### A search among crystals that contain tellurium for a given density

This page tracks a search through 12 crystals that contain tellurium for a density of 5.824 g/cm³ within 0.040 g/cm³, with each candidate calculated separately in the unnamed code at the PBEsol level. The mean atomic mass is already known for every candidate and is listed below.

\begin{tabular}{lr}
\hline
candidate & mean atomic mass (u) \\
\hline
Cd4TeS3 (P-43m) & 84.2 \\
Al2Ag2TeSe3 (C2) & 79.3 \\
Sn4TeS3 (R-3m) & 87.3 \\
Zn5CdTe5Se (P3m1) & 96.4 \\
MgZn4Te5 (R3m) & 92.4 \\
Mg3Te2Se (P3m1) & 67.8 \\
ZnCdTe2 (P3m1) & 108.2 \\
Ba3In2Te3O3 (Imm2) & 97.5 \\
K2TiTeO6 (Amm2) & 35.0 \\
Cd3Te2Se (I-4m2) & 111.9 \\
Mg3Te2Se (Immm) & 67.8 \\
TeSe3 (Cmmm) & 91.1 \\
\hline
\end{tabular}

For crystals that contain tellurium, earlier results suggest that the mean atomic mass and the density mostly rise together, so those with a higher mean atomic mass tend to have a higher density. This guides the choice. The first candidate is MgZn4Te5, and its density comes out as 5.303 g/cm³. Below target. A candidate with a higher mean atomic mass is taken: ZnCdTe2, mean atomic mass = 108.2 u, giving 5.802 g/cm³. This is the crystal we were looking for, so the search ends here, after two runs.